Of 9 crystals of 5 elements, one is sought whose density of states near the Fermi level comes to 0.276 states/eV per atom, within 0.020 states/eV per atom. Each candidate is calculated in turn with rev-vdW-DF2 in VASP 6.6.1. The mean nearest-neighbour distance of each candidate is known from earlier calculations and is listed below.

| candidate | structure | mean nearest-neighbour distance (Å) |
|---|---|---|
| Nb3Ir3Si2GeSn | Pm | 2.5056 |
| TaMoTe2SeS | P3m1 | 2.6026 |
| Mg2Hg2Te2SeS | P4mm | 2.7465 |
| ZrMoTe2SeS | P3m1 | 2.6528 |
| Mg2Zn2Te2SeS | P4mm | 2.6279 |
| NbMoTe2SeS | P3m1 | 2.6021 |
| Nb3Co3Si2GeSn | Pm | 2.3884 |
| Nb3Pt3Si2GeSn | Pm | 2.5448 |
| Mg2Mn2Te2SeS | P4mm | 2.6263 |

For crystals of 5 elements, earlier results link a larger mean nearest-neighbour distance to a lower density of states near the Fermi level in most cases. The choice of the next candidate follows this trend.

The search starts with Mg2Zn2Te2SeS, which gives 0.135 states/eV per atom. The value is too low. With a smaller mean nearest-neighbour distance of 2.5448 Å, Nb3Pt3Si2GeSn is next and gives 0.447 states/eV per atom. A linear estimate from the last two results points to a mean nearest-neighbour distance of about 2.5903 Å. The closest remaining candidate is NbMoTe2SeS, at 2.6021 Å, which gives 0.618 states/eV per atom. For NbMoTe2SeS, the result moved the wrong way. The mean nearest-neighbour distance is therefore not the only guide. To lower the result, a crystal with a larger mean nearest-neighbour distance is taken: Mg2Mn2Te2SeS (2.6263 Å). Its result is 0.285 states/eV per atom. Its result meets the target of 0.276 states/eV per atom within the tolerance, and the search among the crystals ends.